Calculations with VASP, using r2SCAN, are employed to determine the share of Ga replaced by In at which the lattice parameter a of Ga2S3 (Cc) equals 11.8316 Å to within 0.0300 Å. Calculations are, however, available only at 0, 25, 50 and 75 %, so the answer must be drawn from these settings alone.

The calculation at 25 % returns 11.4940 Å. The result lies below the target, but one run cannot indicate the direction to move. A second run at 75 % gives 11.8184 Å. With 11.8184 Å at 75 %, the target of 11.8316 Å is met, after two runs.